The aim here is to find the strain along [100] under uniaxial stress at which the volume per atom of GdScO3 (Pnma) reaches 12.94 Å³, within 0.01 Å³. This is done with calculations using PET-OMat-S in UPET. Calculations can only be carried out at the following settings: -3, -1.5, 0, +1.5 and +3 %.

The search starts at -3 %, where the result is 12.67 Å³. Because stretching a crystal usually gives it more volume, and the value at this point is too low, it makes sense to move to -1.5 %. This run gave 12.73 Å³. From the last two runs, a straight line would reach the target near +3.7 %. Since the nearest available setting is +3 %, the next run uses it and gives 12.93 Å³. With this value inside the tolerance, the search is finished.